Finding a crystal with a chosen effective electron mass among crystals that contain sodium

This section searches 8 crystals that contain sodium for an effective electron mass of 0.6 mₑ, with a tolerance of 0.1 mₑ. The effective electron mass is calculated for each candidate in turn, with WC in GPAW.

The candidates and their band gap, as found in earlier calculations, are as follows.

| candidate | structure | band gap (eV) |
|---|---|---|
| K2Na2Br2O | I4/mmm | 1.22 |
| NaGa2TlTe4 | I422 | 0.77 |
| Na3P | ReO3 type | 0.32 |
| NaCNO | R3m | 4.53 |
| Ba2NaLiPd2H6 | P-3m1 | 1.24 |
| NaGeNO | R3m | 0.34 |
| NaZn2TlF6 | Pmm2 | 3.69 |
| NaN3 | R-3m | 4.07 |

In earlier results for crystals that contain sodium, band gap and effective electron mass have mostly risen together, a larger band gap going with a larger effective electron mass. This helps decide which candidate to try.

The search starts with NaN3, whose effective electron mass comes out as 1.5 mₑ.

Too high, so NaGeNO is tried next, with a smaller band gap of 0.34 eV. Its result is 0.3 mₑ.

On a straight line through the two latest results, the target corresponds to a band gap near 1.27 eV. Next is Ba2NaLiPd2H6, the closest of those left at 1.24 eV. It gives 0.4 mₑ.

The result is below the target. The next candidate, NaZn2TlF6, has a larger band gap of 3.69 eV and gives 0.6 mₑ.

This crystal is the one that was looked for, so the search ends after four runs.